Which of 14 point defects in crystals that contain carbon had a change in volume per atom of 4.396 %, within 0.200 %? We calculated one candidate after another with r2SCAN+D3(BJ) in the unnamed plane-wave code.

Earlier calculations had given the distance to the site's neighbours for every candidate, as listed below.

```
candidate,crystal structure,defect,mean distance to neighbours (Å)
Si7GeC8,R3m,12.5% N,1.9102
CuCSN,R3m,6.25% Cd,2.2683
Si2GeC,Pmn2_1,12.5% B,2.0293
ZrHfC,Pmn2_1,"W-doped, cell of 24 atoms",2.1449
Si4GeC3,P-43m,"P-doped, cell of 64 atoms",1.9619
CsAgC2,P4_2/mmc,"As-doped, cell of 32 atoms",1.7336
SnC,P6_3mc,"B-doped, cell of 36 atoms",2.2052
Y2CS,R-3m,"Si-doped, cell of 28 atoms",2.7267
HfTa2C3,I4/mmm,"B-doped, cell of 30 atoms",2.2682
Ti2GaC,P6_3/mmc,12.5% Si,2.3029
Hf2TiC3,I4/mmm,"B-doped, cell of 30 atoms",2.3152
AgBC4N4,P-43m,"Se-doped, cell of 40 atoms",1.6869
Sc2C,CdI2 type,11.1% Ge,2.5477
Si2SnC3,Cm,"Al-doped, cell of 24 atoms",2.0196
```

Among point defects in crystals that contain carbon, earlier results had shown that the change in volume per atom was mostly larger where the distance to the site's neighbours was larger. We used this to pick candidates.

1. First, As-doped CsAgC2 was calculated and gave −0.218 %.
2. The value fell short of the target, so we moved to a larger distance to the site's neighbours and took Sc2C with 11.1% Ge (2.5477 Å), which gave 4.367 %.

It met the target of 4.396 %, so no further crystals were examined.